This section determines the share of Se replaced by S at which ZrHf2Se6 (single layer) has an ionisation energy of 5.659 eV, within 0.040 eV, using PBEsol in GPAW. Only the following settings are available for the runs: 0, 33.3, 66.7, 83.3 and 100 %.

At 100 %, the first run gives 6.322 eV. Because the opening run already used the outermost setting and came out too high, the search could move in one direction only. The next run used 66.7 %, with the result 5.877 eV. The last step went the right way but not far enough, so the next run is at 33.3 %, further on. It gives 5.638 eV. With this, the search is complete after three runs.